At which biaxial strain in the (010) plane does Mn2FeNi4Pt (Pmm2) reach a maximum atomic spin moment of 3.114 μB, within 0.007 μB? Runs with PBEsol in Quantum ESPRESSO 7.5 answer this. The available settings are -3, -1.5, 0, +1.5 and +3 %, and no others can be run.

At 0 % the result is 3.062 μB.
The value falls short of the target. A probe at +1.5 % returns 3.099 μB.
The step went the right way but too little. At +3 % the result is 3.136 μB.
No setting meets the target. +1.5 % and +3 % are neighbours, and 3.114 μB lies between their results, but neither result is within tolerance. The closest is +1.5 % at 3.099 μB. A straight line between the two results reaches 3.114 μB at about +2.1 %.

For reference, the full sequence of runs is collected in the following table.

```
strain (%)  max. spin moment of an atom (μB)
0                                      3.062
1.5                                    3.099
3                                      3.136
```